For MgZnO2 (R3m), the pressure that gives a lattice parameter a of 3.2428 Å, within 0.0040 Å, is sought here with PBE in VASP. Calculations can be carried out only at the following settings: 0, 3, 6 and 12 GPa.

The search starts at 0 GPa, which gives 3.2705 Å.

Physically, pressure usually shortens the lattice parameters. The value so far being too high, the next run uses 3 GPa and produces 3.2456 Å. The search is complete, since this value is within the tolerance.